# Search over pressure for a given lattice parameter a of Sr2ZrO4 (I4/mmm)

This search determines the pressure that gives Sr2ZrO4 (I4/mmm) a lattice parameter a of 4.00 Å within 0.01 Å. Each run is a PBEsol calculation in Quantum ESPRESSO. Only the following settings can be computed: 0, 4, 8 and 12 GPa.

A first run at 0 GPa yields 4.11 Å. The next run uses 4 GPa and gives 4.07 Å. It was chosen because the value so far is too high and pressure usually shortens the lattice parameters. A straight line through the last two runs reaches the target at about 11.0 GPa. The nearest available setting is 12 GPa, which gives 4.00 Å. The value falls inside the tolerance, which ends the search.

The table lists the runs above in the sequence in which they were made.

| pressure (GPa) | a (Å) |
|---|---|
| 0 | 4.11 |
| 4 | 4.07 |
| 12 | 4.00 |